**Minimum direct gap of ScAl2GaO6 (P-3m1) as a function of strain along [0001] under uniaxial stress**

This memo describes a search for the strain along [0001] under uniaxial stress at which ScAl2GaO6 (P-3m1) has a minimum direct gap of 5.963 eV, with a tolerance of 0.005 eV. The calculations use PBE0 in VASP. Prior to these calculations, all structures were relaxed with r2SCAN. Calculations are available only at the following settings: -3, -1.5, 0, +1.5 and +3 %.

The first run, at +1.5 %, gives 5.917 eV.

The result lies below the target. To establish the direction, a second run is carried out at 0 %, which yields 5.944 eV.

The linear estimate based on the last two runs is approximately −1.1 %. The closest setting that can be used is −1.5 %, and it yields 5.966 eV.

The result agrees with the target of 5.963 eV within the tolerance, so no further runs are needed.